Search over biaxial strain in the (001) plane for a chosen in-plane stress of MgS (rock salt)

This section searches for the biaxial strain in the (001) plane at which MgS (rock salt) has an in-plane stress of 2.84 GPa, within 0.30 GPa. The runs use PBEsol in VASP. Results are available for -2, -1, +1 and +2 %, and nowhere in between.

The first run, at +1 %, gives 1.62 GPa. It is known that more stretching needs more tensile stress. With the current value too low, the next setting is +2 %, and it gives 3.03 GPa. Since this lies within the tolerance of the target, no further runs are needed. For exactly 2.84 GPa, interpolation between the runs gives a setting of about +1.87 %.